The in-plane stress of MgZnO2 (Cmmm) is to reach 1.73 GPa, within 0.20 GPa, by choice of the biaxial strain in the (001) plane. Runs use rigid-ion Morse in LAMMPS. The available settings are limited to -1.6, -0.8, +0.8 and +1.6 %.

At -0.8 % the result is -0.70 GPa. So far the result is too low, and because more stretching needs more tensile stress, the search moves to +1.6 %: 1.73 GPa. That is close enough to the target, so the search stops here.